## Finding the pressure that sets the mean nearest-neighbour distance of Ga2In4As5P (P3m1)

Here the pressure is varied until the mean nearest-neighbour distance of Ga2In4As5P (P3m1) lies within 0.0030 Å of 2.5257 Å. Every run uses MACE-MPA-0 and the program MACE. It should be borne in mind that the computations are limited to 0, 1.5, 3 and 4.5 GPa.

Starting at 0 GPa, the result is 2.5653 Å. Our value is too high at this stage. Since pressure usually brings the atoms closer together, the next setting to try is 1.5 GPa, and it gives 2.5452 Å. Drawing a straight line through the two most recent results, we expect the target near 3.0 GPa. We therefore run at 3 GPa, the closest setting to hand, and obtain 2.5274 Å. This is within the tolerance, so the search stops here.